Searching crystals of three elements for a chosen maximum zone-centre phonon frequency without LO shift

The aim is to find, among 15 crystals of three elements, a crystal with a maximum zone-centre phonon frequency without LO shift of 633 cm⁻¹, allowing 20 cm⁻¹. Calculations with MACE-MPA-0 in MACE are done for one candidate after another.

Earlier calculations provide the bulk modulus for all of the candidates, summarised in the table that follows.

<table>
<tr><th>candidate</th><th>structure</th><th>bulk modulus (GPa)</th></tr>
<tr><td>Ti2CoO4</td><td>spinel</td><td>162.45</td></tr>
<tr><td>Cu4SnAs</td><td>P4mm</td><td>96.95</td></tr>
<tr><td>BaHfS2</td><td>R3m</td><td>50.23</td></tr>
<tr><td>Ga3InSb4</td><td>Cm</td><td>46.56</td></tr>
<tr><td>SrPt3O6</td><td>Cmmm</td><td>165.90</td></tr>
<tr><td>Zr3Ge4Sn</td><td>P-43m</td><td>53.70</td></tr>
<tr><td>Sc4Sb2O</td><td>I4/mmm</td><td>82.54</td></tr>
<tr><td>Ta3Si4Ge2</td><td>Fmm2</td><td>164.26</td></tr>
<tr><td>Ta3W2N5</td><td>Amm2</td><td>413.01</td></tr>
<tr><td>Zr4CoHg</td><td>I422</td><td>113.41</td></tr>
<tr><td>MnCoPd2</td><td>Pmmm</td><td>155.76</td></tr>
<tr><td>Ni2AuSn</td><td>Heusler</td><td>157.30</td></tr>
<tr><td>TiMoB4</td><td>Pmmm</td><td>291.73</td></tr>
<tr><td>ZrTi4N5</td><td>I4/m</td><td>245.44</td></tr>
<tr><td>YNi4Cu</td><td>Cmmm</td><td>135.87</td></tr>
</table>

Earlier results give a useful pointer here: among crystals of three elements, those with a higher bulk modulus tend, in most cases, to have a higher maximum zone-centre phonon frequency without LO shift as well. For Zr3Ge4Sn, the first candidate, the calculated maximum zone-centre phonon frequency without LO shift is 179 cm⁻¹. As the value is too low, the next candidate should have a higher bulk modulus. For TiMoB4, with 291.73 GPa, the calculation gives 837 cm⁻¹. A straight line through the last two results puts the target at a bulk modulus of about 217.93 GPa. Among the remaining candidates, ZrTi4N5 comes nearest, at 245.44 GPa, and it gives 589 cm⁻¹. The search can be summarised briefly. Its guiding rule and the values found so far indicate a bulk modulus between 245.44 GPa and 291.73 GPa for the wanted crystal. No candidate left to try has a value in that window, and so the search concludes without a result. Across the three runs, the value nearest the mark was 589 cm⁻¹, obtained for ZrTi4N5.